We want the biaxial strain in the (001) plane at which RuAs2 (Pnnm) has a maximum zone-centre phonon frequency without LO shift of 275.51 cm⁻¹, to within 1.00 cm⁻¹, and we find it with r2SCAN calculations in the unnamed plane-wave code. Only 0, +1, +2 and +3 % are available as settings for the runs.

A first calculation at 0 % yields 302.53 cm⁻¹. The opening run sat at one end of the range of settings, and its value was too high. With only one direction left to explore, we move to +1 %, which produces 293.47 cm⁻¹. On a straight line through the last two points, the target sits at about +3.0 %. The closest setting available is +3 %, with a result of 275.53 cm⁻¹. With this result inside the tolerance, the search is complete after three runs.

The table below lists every run described above, in the order in which they were made.

| strain (%) | max. phonon at Γ, no LO shift (cm⁻¹) |
|---|---|
| 0 | 302.53 |
| 1 | 293.47 |
| 3 | 275.53 |